## GePbP2 (R3m): setting the lattice parameter a by way of the pressure

The question here is at which pressure the lattice parameter a of GePbP2 (R3m) reaches 3.85 Å, within 0.01 Å, and we answer it with rev-vdW-DF2 calculations in VASP. Keep in mind, though, that runs are possible at 0, 1.5, 3 and 6 GPa and nowhere in between.

First we try 3 GPa. That gives 3.75 Å. What we have so far is too low. Physics helps here: pressure usually shortens the lattice parameters. Following that, the next setting is 1.5 GPa, and it gives 3.79 Å. Following a straight line through the last two results lands us near -0.8 GPa. Running at the closest setting, 0 GPa, we get 3.85 Å. This lands close enough to 3.85 Å, so we are done after three runs.